### Finding the strain along [010] under uniaxial stress for a set maximum atomic spin moment in Sr2MnO3 (Immm)

Here, PBEsol calculations in VASP 6.6.1 locate the strain along [010] under uniaxial stress that gives Sr2MnO3 (Immm) a maximum atomic spin moment of 3.027 μB to within 0.005 μB. Only the settings -1, -0.5, 0, +0.5 and +1 % are available for this search.

The first run, at 0 %, gives 3.003 μB.

The value is too low, and a single run gives no direction, so the next run uses +0.5 %. It yields 3.029 μB.

With this result inside the tolerance, the search concludes after two runs.